### A crystal with the wanted volume per atom among crystals with the rock-salt structure

The task is to find, among 11 crystals with the rock-salt structure, one whose volume per atom is 24.18 Å³, within 0.40 Å³. I calculate candidates one by one with MS2 in VASP 6.6.1. Each candidate's mean atomic mass, already known beforehand, is in the table below.

```
candidate  mean atomic mass (u)
YAs                          82
GeS                          52
RbF                          52
SnTe                        123
GeTe                        100
GeSe                         76
ScAs                         60
LaP                          85
InN                          64
YS                           60
YbTe                        150
```

Among crystals with the rock-salt structure, a higher mean atomic mass mostly goes with a larger volume per atom, according to earlier results. That guides which candidate I try.

GeTe goes first, at 25.65 Å³. Since the result lies above the target, I pick LaP, whose mean atomic mass is lower at 85 u. It gives 27.50 Å³. The result for LaP moves away from the target, against the rule of thumb, so the mean atomic mass is not all that counts. Since the result lies above the target, I pick InN, whose mean atomic mass is lower at 64 u. It gives 12.49 Å³. A linear estimate places the target at a mean atomic mass near 80 u. Among the remaining crystals, YAs with 82 u is closest. It gives 24.42 Å³. This meets the target 24.18 Å³ within the tolerance, and the search ends with this crystal.